Consider 13 crystals of space group P-3m1. Using PBE in VASP 6.6.1, we calculate the formation energy candidate by candidate until one reaches −0.913 eV/atom within 0.100 eV/atom.

For each candidate, the mean nearest-neighbour distance has been calculated before, and we gather these values in the table below.

\begin{tabular}{lr}
\hline
candidate & mean nearest-neighbour distance (Å) \\
\hline
ZnIr2Si2 & 2.4211 \\
Cs2MnPtI6 & 3.1199 \\
ScAlAg2O4 & 2.0567 \\
Zr3HfAl4N8 & 2.1382 \\
Eu2O3 & 2.3442 \\
YAl2Si2 & 2.6006 \\
Y3ScO6 & 2.2110 \\
LaAl2BiO6 & 1.9773 \\
Ba2MgBr6 & 3.0355 \\
Ag3Bi2SbO6 & 2.4548 \\
Zr2TaN3 & 2.2501 \\
Y2PTe2O & 2.6641 \\
ZnPb2Te3 & 3.1046 \\
\hline
\end{tabular}

Earlier results give a useful hint here. For crystals of space group P-3m1, a larger mean nearest-neighbour distance mostly goes together with a higher formation energy, so we can use the mean nearest-neighbour distance of each candidate to guide the choice.

The search opens with Y2PTe2O, whose formation energy is −1.041 eV/atom.

That falls short, so we pick a candidate with a larger mean nearest-neighbour distance, namely Ba2MgBr6 (3.0355 Å), which yields −1.943 eV/atom.

With Ba2MgBr6 the value moved the wrong way, which shows that the mean nearest-neighbour distance is not the only thing that matters. We carry on. Since the result is too low, we choose Cs2MnPtI6, whose mean nearest-neighbour distance of 3.1199 Å is larger. The calculation gives −0.846 eV/atom.

We have therefore found the crystal we were looking for, after three runs in total.